The question was at which biaxial strain in the (0001) plane the volume per atom of MoTeSe (P-6m2) reached 23.783 Å³, within 0.040 Å³. It was answered with rev-vdW-DF2 calculations in Quantum ESPRESSO. Runs were available for 0, +0.75, +1.5 and +2.25 %, and only for these.

At +0.75 %, the starting point, the result was 23.278 Å³. +1.5 % was run next and gave 23.537 Å³. It lay on the side indicated by physics, since stretching a crystal usually gives it more volume and the value so far had been too low. A linear estimate from the last two runs put the target at about +2.21 %. The run was made at +2.25 %, the closest setting available, and gave 23.802 Å³. This result, 23.802 Å³ at +2.25 %, met the target, and the search stopped after three runs.